## Selecting among crystals that contain copper by Debye temperature

Among 10 crystals that contain copper, we seek one whose Debye temperature is 421.0 K within 4.0 K, calculating candidates one by one with EAM in LAMMPS. Earlier calculations provide the mean nearest-neighbour distance of all candidates, as summarized below.

```
candidate    structure  mean nearest-neighbour distance (Å)
Co5Cu3            Pmm2                                2.496
CoCu3         P6_3/mmc                                2.525
Co2Ni3Cu2           Cm                                2.486
Ni2Cu7           P-31m                                2.534
NiCu7Ag2Pt2       Pmm2                                2.570
TaAl10Cu           R-3                                2.821
Ti2Cu2Ag           R3m                                2.731
Al2CoCu2           R3m                                2.592
Fe2Co5Cu3         P3m1                                2.511
Fe2CoCu           P2/m                                2.526
```

Among crystals that contain copper, a larger mean nearest-neighbour distance mostly goes with a lower Debye temperature, according to earlier results. The search uses this trend to pick the next candidate.

1. The search opens with Ti2Cu2Ag, at 287.8 K.
2. The next candidate, Co2Ni3Cu2, has a smaller mean nearest-neighbour distance of 2.486 Å, chosen because the last result was too low. Its result is 423.6 K.

The search therefore ends here, with this crystal as the one sought.